Goal: among 15 crystals that contain titanium, find one whose mean nearest-neighbour distance is 1.94 Å within 0.04 Å. Calculations use revTPSS in VASP 6.6.1, one crystal at a time.

The mean atomic mass of each candidate is already known:

| candidate | mean atomic mass (u) |
|---|---|
| TiTaAl9Ni (Fmm2) | 44.2 |
| TiPbSO2 (Amm2) | 63.8 |
| TiSi3O8 (P2/m) | 21.7 |
| BaTi2PbO6 (I4mm) | 53.6 |
| TiAlWMo (F-43m) | 88.7 |
| TiVCN (R3m) | 31.2 |
| TiTaAl9Mo (Fmm2) | 47.3 |
| TiV2WO8 (Pm) | 38.5 |
| TiMo (P4/mmm) | 71.9 |
| TiGe4SnO12 (C2) | 36.1 |
| HfTiC2 (P4/mmm) | 62.6 |
| ZrTi3O8 (Immm) | 30.2 |
| Ti2Pt2SiGe (P-4m2) | 97.8 |
| TiRu (CsCl type) | 74.5 |
| Ti3In (Cu3Au type) | 64.6 |

Among crystals that contain titanium, mean atomic mass and mean nearest-neighbour distance mostly rise together: a higher mean atomic mass tends to mean a larger mean nearest-neighbour distance. This guides our choice. For TiPbSO2, the first candidate, the mean nearest-neighbour distance is 2.16 Å. Too high. Next is TiTaAl9Mo, whose mean atomic mass is lower, at 47.3 u. The result is 2.68 Å. TiTaAl9Mo goes the wrong way, against the rule of thumb. The mean atomic mass alone does not decide the result. Since the result is too high, the next candidate has a lower mean atomic mass: ZrTi3O8, at 30.2 u, giving 1.98 Å. This crystal is the one we were looking for.